Which of 12 crystals of space group Fm-3m has an effective electron mass of 0.617 mₑ, within 0.020 mₑ? The effective electron mass is calculated with r2SCAN in GPAW, one candidate at a time. Listed below is the minimum direct gap for each candidate, taken from earlier calculations.

| candidate | minimum direct gap (eV) |
|---|---|
| SrCaSn2O6 | 2.53 |
| ScTaGe2O6 | 1.95 |
| CaSiF6 | 8.31 |
| Tl2SnBr6 | 1.54 |
| Cs2TaNbO6 | 1.96 |
| K2NaAsCl6 | 3.57 |
| K3Sb | 1.37 |
| Na3ScF6 | 6.61 |
| KYSn2O6 | 2.68 |
| K2AgBiCl6 | 3.14 |
| Na2AgSbBr6 | 2.20 |
| Ba2MgWO6 | 3.41 |

Earlier results for crystals of space group Fm-3m show that those with a larger minimum direct gap mostly have a larger effective electron mass. This guides the choice.

1. With K2AgBiCl6 as the starting point, the result is 0.383 mₑ.
2. Below target, so the search moves to a larger minimum direct gap: K2NaAsCl6 at 3.57 eV gives 0.560 mₑ.
3. Too low. Turning to a larger minimum direct gap, the next candidate is Na3ScF6 (6.61 eV), which gives 0.611 mₑ.

The search ends here, after three runs: this crystal meets the target, 0.617 mₑ.